The question is this. At which biaxial strain in the (0001) plane does the volume per atom of Mn3CdSe4 (P3m1) reach 27.07 Å³, within 0.03 Å³? Calculations with PBE in GPAW will answer it. The choice of setting is limited. A run can be made at 0, +0.8, +1.6 and +2.4 % only.

The search starts at +1.6 %, which gives 27.28 Å³. So far the result is too high. It is known that stretching a crystal usually gives it more volume. The search therefore moves to 0 %. The value there is 26.88 Å³. A straight line through the two latest results suggests about +0.76 %. Since +0.8 % is the nearest setting, we run there. It gives 27.08 Å³. This is within the tolerance. No further run is needed.